Which of 9 crystals of the WC type has a basal-plane product of resistivity and mean free path of 7.629 ×10⁻¹⁶ Ω m², within 0.200 ×10⁻¹⁶ Ω m²? The basal-plane product of resistivity and mean free path is calculated with PBEsol in VASP 6.6.1, one candidate at a time. For each candidate, previous calculations provide the Fermi velocity, as shown below.

\begin{tabular}{lr}
\hline
candidate & mean Fermi velocity (×10⁵ m/s) \\
\hline
LiPd & 7.49 \\
GaAg & 11.74 \\
FeCo & 2.54 \\
RuMo & 5.08 \\
LiIr & 4.38 \\
MoP & 6.27 \\
NbC & 3.74 \\
AgIr & 3.25 \\
CuIr & 3.06 \\
\hline
\end{tabular}

For crystals of the WC type, previous results indicate that the basal-plane product of resistivity and mean free path is mostly larger where the Fermi velocity is higher. Candidates are chosen accordingly. Starting with NbC, the result is 6.539 ×10⁻¹⁶ Ω m². The result falls short of the target, so the search turns to a higher Fermi velocity. With RuMo, whose Fermi velocity is 5.08 ×10⁵ m/s, the value is 5.365 ×10⁻¹⁶ Ω m². With RuMo, the value moved the wrong way, despite the guide. The Fermi velocity does not account for everything, and further candidates are calculated. As the value is below the target, LiPd is tried next, having a higher Fermi velocity (7.49 ×10⁵ m/s). It yields 7.628 ×10⁻¹⁶ Ω m². This crystal is the one sought, and the search ends here.